## Finding a target mean nearest-neighbour distance for SiGe (zinc blende) by varying the biaxial strain in the (110) plane

Our question is simple to state: what biaxial strain in the (110) plane brings the mean nearest-neighbour distance of SiGe (zinc blende) to 2.407 Å, to within 0.002 Å? Calculations with r2SCAN in VASP will tell us. Runs are available at -1, 0, +1 and +2 % and at no other settings.

Our starting point is 0 %, which gives 2.401 Å. It helps to recall that stretching a crystal usually moves its atoms apart. With the value too low, this points us toward +2 %, which gives 2.415 Å. From a linear estimate through the last two runs we get about +0.9 %, so we run at the nearest available setting, +1 %. It gives 2.407 Å. With 2.407 Å at +1 %, the target is met, and the search is done after three runs.

Below is the full list of runs from the steps above, kept in the order in which they were made.

\begin{tabular}{lr}
\hline
strain (\%) & mean nearest-neighbour distance (Å) \\
\hline
0 & 2.401 \\
2 & 2.415 \\
1 & 2.407 \\
\hline
\end{tabular}